PBEsol+DMFT calculations in w2dynamics, one candidate at a time, are used to find which of 10 crystals of space group Cmmm has a maximum instantaneous d-shell moment of 1.96 μB to within 0.04 μB. Geometry relaxation was done separately, with r2SCAN. The DMFT results are for the paramagnetic state at 600 K.

The candidates and their maximum lasting d-shell moments, as found in earlier calculations, are as follows.

| candidate | max. lasting moment of a d shell (μB) |
|---|---|
| Zr3NbC4 | 0.00 |
| ZrTi3C4 | 0.00 |
| RuGeO4 | 1.70 |
| HfMo2N | 0.11 |
| ZnFe5 | 2.12 |
| TaMo | 0.05 |
| BaCr3O4 | 3.85 |
| TaMoO4 | 1.12 |
| Mo2SiGe | 0.18 |
| NbRuO4 | 0.86 |

For crystals of space group Cmmm, earlier results link maximum lasting d-shell moment and maximum instantaneous d-shell moment: where the maximum lasting d-shell moment is larger, the maximum instantaneous d-shell moment is mostly larger as well. This sets the order of the search.

The search starts at BaCr3O4, which gives a maximum instantaneous d-shell moment of 3.92 μB. The result is too high. Moving to a smaller maximum lasting d-shell moment, Mo2SiGe at 0.18 μB gives 1.75 μB. Linear estimate: target near maximum lasting d-shell moment 0.54 μB. NbRuO4, at 0.86 μB, is closest among those left and gives 1.39 μB. The result for NbRuO4 moved away from the target, against the rule of thumb. Maximum lasting d-shell moment is not all that counts. The search continues. To bring the value up, RuGeO4 is chosen for its larger maximum lasting d-shell moment (1.70 μB). Result: 2.06 μB. A linear estimate puts the target at a maximum lasting d-shell moment of about 1.57 μB. TaMoO4 comes nearest with 1.12 μB and yields 1.95 μB. The result is close enough to 1.96 μB, and the search ends with this crystal.